**Target strain normal to the plane of Ru (hcp) and the corresponding biaxial strain in the (0001) plane**

The question is at which biaxial strain in the (0001) plane the strain normal to the plane of Ru (hcp) comes to −0.5 %, within 0.1 %. It was answered by calculations with SCAN using GPAW. Calculations can be performed only at the following settings: -1.6, -0.8, +0.8 and +1.6 %.

At −1.6 %, the first calculation yielded 0.9 %.
The result up to this point was too high. This, together with the fact that a crystal that is stretched in a plane usually gets thinner across it, led to +0.8 % being calculated next, and −0.4 % was obtained.
As this falls within the tolerance, no further settings were examined.